Finding a crystal of the right static permittivity among crystals that contain tungsten

Using PBE+D3(BJ) in VASP 6.6.1, we calculate the static permittivity of 14 crystals that contain tungsten one at a time until one reaches 6.72, within 0.20.

Earlier calculations provide the band gap for each of the candidates, which we collect in the table below.

```
candidate  structure  band gap (eV)
WS2              R3m          0.916
WSe2        P6_3/mmc          0.863
Cu2WS4         P-42m          1.249
WTeSe         P6_3mc          0.695
WTeS          P6_3mc          0.507
WMoO4             Cm          0.801
WSeS          P6_3mc          0.816
WMo3S8          Pmm2          0.774
W2SeS3            Cm          0.880
W3MoS8         P-6m2          0.832
W2Se3S        Pmn2_1          0.844
WMo3S8            Cm          0.814
W3MoS8           R3m          0.875
WS2         P6_3/mmc          0.894
```

Within crystals that contain tungsten, those with a larger band gap have in earlier results mostly shown a lower static permittivity, so the band gap serves as a guide when choosing among the candidates.

Beginning with WSe2, we find a static permittivity of 13.29.

The value is too high. A larger band gap should help, so we take Cu2WS4, whose band gap is 1.249 eV, and obtain 6.70.

This is the crystal we were looking for, so the search ends here after two runs.